## Matching a target density within a set of crystals that contain chlorine

For 11 crystals that contain chlorine, the density is computed candidate by candidate with SevenNet-0+D3(BJ) in SevenNet 0.13.0 until one reaches 2.234 g/cm³ within 0.070 g/cm³.

Prior values of mean atomic mass for every candidate are given in the table below.

| candidate | structure | mean atomic mass (u) |
|---|---|---|
| CaCdCl4 | C2/m | 49.0 |
| Sr2Cl2O | Cmmm | 52.4 |
| CdCl2 | R-3m | 61.1 |
| Cu2WP2Cl2 | Fmm2 | 63.4 |
| CuAgCl2 | P-4m2 | 60.6 |
| Ti2BrN2Cl | Pmm2 | 39.9 |
| SbI3Cl3F5 | P1 | 58.7 |
| CaZnCl4 | P2/m | 41.2 |
| ZrHfCl8 | P-1 | 55.3 |
| CdCl2 | CdI2 type | 61.1 |
| Li6PClO5 | F-43m | 14.5 |

Among crystals that contain chlorine, previous calculations indicate that those with a higher mean atomic mass mostly have a higher density, which is used to select the next candidate.

The search starts with Sr2Cl2O: 3.680 g/cm³.

This is above the target, so the next candidate has a lower mean atomic mass: Ti2BrN2Cl, with a mean atomic mass of 39.9 u. It gives 3.878 g/cm³.

The value for Ti2BrN2Cl does not follow the expected dependence on mean atomic mass. The search proceeds with the remaining candidates. The next candidate, Li6PClO5, has a lower mean atomic mass of 14.5 u, chosen because the last result was too high. Its result is 2.264 g/cm³.

As this result lies within tolerance of the target value, this crystal is the one sought.